Candidates are drawn from 10 crystals of three elements, and for each in turn the maximum zone-centre phonon frequency without LO shift is calculated with PBE+D3(BJ) in VASP. The aim is a value of 131.68 cm⁻¹, within 30.00 cm⁻¹. For each candidate, the mean nearest-neighbour distance has already been calculated. The values are as follows.

| candidate | structure | mean nearest-neighbour distance (Å) |
|---|---|---|
| SbOF | Pnma | 2.016 |
| PtSn2S6 | P-3m1 | 2.517 |
| WSeS | R3m | 2.452 |
| AlB2N3 | P6_3/mmc | 1.595 |
| SbBrO | Pnma | 2.338 |
| CdPbI4 | R-3m | 3.122 |
| SiGeN2 | R3m | 1.820 |
| Zn2AsI | R3m | 2.481 |
| HgPbI4 | R-3m | 3.140 |
| AgSbI4 | P3m1 | 3.047 |

Earlier results for crystals of three elements show that those with a larger mean nearest-neighbour distance mostly have a lower maximum zone-centre phonon frequency without LO shift. This guides the choice of candidate.

1. The first candidate is SiGeN2, with a maximum zone-centre phonon frequency without LO shift of 903.38 cm⁻¹.
2. With the result above the target, AgSbI4 follows, having a mean nearest-neighbour distance of 3.047 Å, which is larger. Its result is 164.39 cm⁻¹.
3. A straight line through the last two results puts the target at a mean nearest-neighbour distance of about 3.101 Å. Of the candidates left, CdPbI4 comes nearest (3.122 Å), and it gives 136.97 cm⁻¹.

This crystal meets the target within the tolerance and is the one sought, found after three runs.